Which of the point defects in crystals that contain tin has the wanted substitution energy

The question here is which of 8 point defects in crystals that contain tin has a substitution energy of 0.7 eV, within 0.1 eV. The substitution energy is calculated with LDA in the unnamed plane-wave code, one candidate at a time.

The table below lists the change in volume per atom of each candidate, taken from earlier calculations.

| candidate | crystal structure | defect | change in volume (%) |
|---|---|---|---|
| Si3Ge3Sn2C2 | R3m | In-doped, cell of 30 atoms | −0.1 |
| Si4GeSn3 | P-43m | As-doped, cell of 32 atoms | 0.5 |
| SiSn | Cm | Al-doped, cell of 32 atoms | 0.3 |
| Si3SnC4 | P-43m | Al-doped, cell of 64 atoms | −0.9 |
| Si3Ge4Sn | P3m1 | As-doped, cell of 32 atoms | 0.2 |
| GeSnSeS3 | C2/m | As-doped, cell of 24 atoms | 0.4 |
| PtSn2 | fluorite | Sb-doped, cell of 24 atoms | 0.3 |
| Cd2SnO4 | Pbam | Ge-doped, cell of 28 atoms | −2.3 |

In earlier results for point defects in crystals that contain tin, the substitution energy was mostly higher when the change in volume per atom was larger. The next candidate is chosen with this in mind.

First we calculate Al-doped SiSn, which gives −0.1 eV. The value lies below the target. The next candidate, As-doped Si4GeSn3, has a larger change in volume per atom of 0.5 % and yields 0.7 eV. That matches the target of 0.7 eV, so this crystal is the one sought.